### Looking through crystals of space group Pm-3m for a given Young's modulus

The aim is to find, among 10 crystals of space group Pm-3m, a crystal whose Young's modulus is 26.12 GPa within 4.00 GPa. We calculate one candidate after another, using PBEsol in Quantum ESPRESSO. For each candidate, the volume per atom is available from previous calculations and is listed below.

| candidate | volume per atom (Å³) |
|---|---|
| K3TeF | 28.34 |
| CsK3Cl4 | 33.60 |
| Y3PbS4 | 21.62 |
| Cs3NaF4 | 24.15 |
| K3NaI4 | 40.46 |
| HfTa3CN3 | 10.78 |
| K3SF | 24.81 |
| K3SeF | 25.91 |
| KNa3Br4 | 28.68 |
| La4AsP3 | 27.17 |

For crystals of space group Pm-3m, earlier results suggest that the Young's modulus is mostly lower where the volume per atom is larger. We let this guide the search. The first candidate is Cs3NaF4, and its Young's modulus comes out as 31.04 GPa. Too high, so we move to a larger volume per atom and try K3SF (24.81 Å³). Its result is 39.65 GPa. The rule of thumb fails for K3SF, whose result lies further from the target. So the volume per atom is not all that counts. We continue. To bring the result down, we choose K3SeF, whose volume per atom is larger at 25.91 Å³. The calculation gives 39.40 GPa. That is too high, so next comes a crystal with a larger volume per atom: La4AsP3, whose volume per atom is 27.17 Å³. It gives 112.91 GPa. La4AsP3 takes us further from the target, which the rule of thumb does not predict. The volume per atom alone does not decide the outcome, so the search goes on. To bring the result down, we choose CsK3Cl4, whose volume per atom is larger at 33.60 Å³. The calculation gives 22.18 GPa. So this is the crystal in question, and no further candidates need to be checked.